## Biaxial strain in the (001) plane needed to reach a target density for NaMgAs (P4/nmm)

Using VASP 6.6.1 with r2SCAN+rVV10, we look for the biaxial strain in the (001) plane at which the density of NaMgAs (P4/nmm) comes to 3.008 g/cm³, to within 0.007 g/cm³. Runs are possible only at -2.25, -1.5, -0.75 and 0 %.

A first calculation at 0 % returns 2.995 g/cm³. The value so far is too low. Since stretching a crystal usually lowers its density, the next run moves to -1.5 %, which gives 3.062 g/cm³. Results at -1.5 % and 0 % lie on either side of the target. At -0.75 %, between them, the value is 3.028 g/cm³. The search ends without a match. Results for -0.75 % and 0 %, which are neighbours among the available settings, lie on either side of 3.008 g/cm³, yet both fall outside the tolerance. The nearer one is 0 %, with 2.995 g/cm³. Linear interpolation puts the target at roughly -0.30 %.